The goal is a density of states near the Fermi level of 0.36 states/eV per atom, within 0.01 states/eV per atom, and the candidates are 9 crystals with the rutile structure. Calculations with LDA in Quantum ESPRESSO are done for one candidate at a time. The structures used here come from an earlier relaxation with r2SCAN. The known mean atomic mass of all candidates is listed below.

| candidate | mean atomic mass (u) |
|---|---|
| Ti2N | 36.58 |
| PtO2 | 75.69 |
| VO2 | 27.65 |
| OsSe2 | 116.06 |
| MoO2 | 42.65 |
| CoGe2 | 68.06 |
| WO2 | 71.95 |
| OsO2 | 74.08 |
| RhO2 | 44.97 |

In earlier results for crystals with the rutile structure, the mean atomic mass and the density of states near the Fermi level mostly move in opposite directions, so that a higher mean atomic mass tends to mean a lower density of states near the Fermi level. The candidates are picked with this in mind.

1. The first candidate is MoO2, and its density of states near the Fermi level comes out at 0.95 states/eV per atom.
2. This is too high, so the next candidate has a higher mean atomic mass: OsSe2, whose mean atomic mass is 116.06 u. It gives 0.36 states/eV per atom.

This is the crystal the search was looking for.